We look for the biaxial strain in the (001) plane that brings the band gap of GaP (zinc blende) to 1.43 eV, with a tolerance of 0.01 eV, using PBE calculations in VASP 6.6.1. Calculations can only be run at the following settings: -3, -2, -1 and 0 %.

A first run at 0 % yields 1.58 eV. At the extreme setting the value is too high. With no setting further out to try, the search has to continue on the opposite side, and -1 % is the next candidate. Its result is 1.54 eV. From a straight line through the two most recent points, the target lies near -3.8 %. At -3 %, the nearest available setting, the result is 1.32 eV. A linear estimate from the last two runs puts the target at about -2.0 %. The nearest setting we can use is -2 %, giving 1.43 eV. The target of 1.43 eV is met within the tolerance, and the search ends here.